## Screening scandium vacancies by defect formation energy

The question is which of 11 scandium vacancies has a defect formation energy of 3.4 eV, within 0.2 eV. The defect formation energy is calculated for one candidate at a time with PBE in VASP 6.6.1.

For each candidate, the table below lists the outward shift of the neighbours from earlier calculations.

<table>
<tr><th>candidate</th><th>crystal structure</th><th>defect</th><th>mean outward shift of neighbours (Å)</th></tr>
<tr><td>Sc2CO</td><td>P-6m2</td><td>Sc vacancy (next to 2 C and 3 O), cell of 31 atoms</td><td>0.221</td></tr>
<tr><td>ScN</td><td>I4/mmm</td><td>Sc vacancy, −3% biaxial strain in the (001) plane, cell of 31 atoms</td><td>0.111</td></tr>
<tr><td>YSc3O6</td><td>R3</td><td>Sc vacancy (site 1 of 3), cell of 39 atoms</td><td>0.284</td></tr>
<tr><td>ScAs</td><td>rock salt</td><td>Sc vacancy, cell of 31 atoms</td><td>−0.010</td></tr>
<tr><td>ScAlN2</td><td>P-4m2</td><td>Sc vacancy, cell of 31 atoms</td><td>0.179</td></tr>
<tr><td>Sc3AlGa2N6</td><td>C2/m</td><td>Sc vacancy (site 2 of 2), cell of 35 atoms</td><td>0.112</td></tr>
<tr><td>YScAlN3</td><td>C2/m</td><td>Sc vacancy (site 1 of 2), cell of 35 atoms</td><td>0.161</td></tr>
<tr><td>ScSb</td><td>rock salt</td><td>Sc vacancy, cell of 31 atoms</td><td>−0.043</td></tr>
<tr><td>Sc2ZnS4</td><td>spinel</td><td>Sc vacancy, cell of 27 atoms</td><td>0.098</td></tr>
<tr><td>Sc6AlInN8</td><td>Pmmm</td><td>Sc vacancy (site 1 of 3), cell of 31 atoms</td><td>0.154</td></tr>
<tr><td>Sc2GeTe4</td><td>I-4m2</td><td>Sc vacancy (site 1 of 2), cell of 34 atoms</td><td>0.049</td></tr>
</table>

For scandium vacancies, those whose outward shift of the neighbours is larger have mostly had a defect formation energy that is higher as well, according to earlier results. That guides which candidate comes next.

The Sc vacancy in ScAlN2 is calculated first and gives 8.5 eV. Since the value is too high, a smaller outward shift of the neighbours is needed. The Sc vacancy in Sc2GeTe4 has 0.049 Å and gives 3.5 eV. So this is the crystal that fits the target of 3.4 eV. The search ends after two runs.